The question here is which of 12 films that contain copper has a net spin moment per atom of 0.836 μB, within 0.040 μB. I calculated the net spin moment per atom for one candidate at a time with PBE in GPAW. Before these calculations, I relaxed the crystal structures with PBEsol.

I list below the density of states near the Fermi level of the candidates, as known from earlier calculations.

| candidate | crystal structure | film | DOS within 0.2 eV of the Fermi level (states/eV per atom) |
|---|---|---|---|
| Ti4CuSi3(100) | – | 13 Å, Cu at the surface | 0.66 |
| Al2CoCu3(11-20) | R-3m | 5.8 Å | 0.67 |
| CoCu3(111) | Cu3Au type | 8.2 Å | 1.04 |
| Mn3CuAs2(100) | – | 7 Å, Cu at the surface | 0.67 |
| CoCuAg2(110) | P4mm | 3.8 Å | 0.59 |
| Al2Co3Cu3(10-10) | R-3m | 4.7 Å | 0.76 |
| MnCuAs(100) | P4/nmm | 3.5 Å | 0.68 |
| Co3CuPd2(11-20) | – | 8 Å, Cu at the surface | 1.03 |
| CoCu(10-10) | P-3m1 | 6.5 Å | 0.77 |
| MgFeCuMo(110) | P4mm | 7.5 Å | 0.76 |
| Al2CoCu(110) | – | 10 Å, Al at the surface | 0.48 |
| TiAlCuIr(110) | – | 8 Å, Ti at the surface | 0.62 |

The choice was guided by earlier results for films that contain copper, in which a higher density of states near the Fermi level mostly came with a larger net spin moment per atom.

A first calculation for Co3CuPd2(11-20) gave 0.988 μB. With the result too high, a lower density of states near the Fermi level was called for, and CoCu(10-10) (0.77 states/eV per atom) came next, giving 0.849 μB. Its value matches the target of 0.836 μB within the tolerance, so this is the crystal I was looking for.